Finding the pressure that gives Fe2SiGe (P2_1) a chosen volume per atom

At which pressure does the volume per atom of Fe2SiGe (P2_1) equal 11.826 Å³, within 0.010 Å³? Calculations with PBE in VASP 6.6.1 settle it. Settings are fixed in advance. They are 0, 1.5, 3 and 4.5 GPa, and runs are possible at these only.

The opening run uses 3 GPa. It yields 11.731 Å³. So far the result is too low. Since pressure lowers the volume per atom, the search moves to 0 GPa. That run gives 11.918 Å³.

A straight line through the last two runs reaches the target at about 1.5 GPa. The nearest available setting is 1.5 GPa. It gives 11.823 Å³. The result meets the target of 11.826 Å³ within the tolerance. The search stops after three runs.

The runs above are summarized in the table below. They are listed in the sequence in which they were run.

| pressure (GPa) | volume per atom (Å³) |
|---|---|
| 3 | 11.731 |
| 0 | 11.918 |
| 1.5 | 11.823 |